Exercise: at which biaxial strain in the (0001) plane does the effective electron mass of WMoSe3S (P3m1) reach 0.528 mₑ, within 0.010 mₑ? Calculations with vdW-DF-C09 in SIESTA answer this. Before these calculations, the crystal structures were relaxed with PBE+D3(BJ). We may compute the crystal at -3, -1.5, 0 and +1.5 % and at no other setting.

Run 1, at 0 %, gives 0.608 mₑ. The value is above the target, but one point gives no direction. A second run at −3 % gives 0.483 mₑ.

Drawing a straight line through the last two points puts the target near −1.9 %. We run the nearest setting, −1.5 %, and get 0.534 mₑ. Close enough to 0.528 mₑ, within the tolerance. Done.